The task is to find which of 14 gallium-doped crystals has a substitution energy of 1.327 eV, within 0.200 eV. We calculate the substitution energy one candidate at a time with PBEsol in VASP 6.6.1.

Earlier calculations supply the change in volume per atom for every candidate. The table collects these values.

| candidate | crystal structure | defect | change in volume (%) |
|---|---|---|---|
| ScInO3 | R3c | Ga-doped, cell of 40 atoms | -1.48 |
| LaCrO3 | R-3c | Ga-doped, cell of 40 atoms | 0.45 |
| MnNi3 | Cu3Au type | Ga-doped, cell of 32 atoms | 0.31 |
| Zn2SiO4 | I-42d | Ga-doped, cell of 28 atoms | 2.19 |
| Ti3Co3Si2Ge | P-6 | Ga-doped, cell of 27 atoms | 0.72 |
| ZrHfGe2O8 | I-4 | Ga-doped, cell of 24 atoms | 0.86 |
| Na2CdSiO4 | C222_1 | Ga-doped, cell of 32 atoms | 1.43 |
| MgZn3SeS3 | R3m | Ga-doped, cell of 32 atoms | 1.36 |
| CaCuH3 | cubic perovskite | Ga-doped, cell of 40 atoms | 4.22 |
| SnGeSiC | P6_3mc | Ga-doped, cell of 32 atoms | -0.17 |
| NiSi3P4 | Fmm2 | Ga-doped, +0.75% biaxial strain in the (110) plane, cell of 32 atoms | 0.21 |
| CaSi | Cmcm | Ga-doped, cell of 32 atoms | 0.73 |
| CoNiSi4 | Pmmn | Ga-doped, cell of 24 atoms | 1.02 |
| Ge2SiN4 | spinel | Ga-doped, cell of 28 atoms | 0.47 |

Earlier results show a trend within gallium-doped crystals. A larger change in volume per atom mostly comes with a higher substitution energy, which points to the next candidate.

The first calculation, for Ga-doped CoNiSi4, returns a substitution energy of 0.535 eV. To raise the value, we pick a crystal with a larger change in volume per atom, Ga-doped Na2CdSiO4 at 1.43 %. It gives 5.825 eV. Too high. The next choice is Ga-doped MgZn3SeS3, with a smaller change in volume per atom of 1.36 %, and it returns 1.410 eV. This crystal fits the target of 1.327 eV, and the search stops here.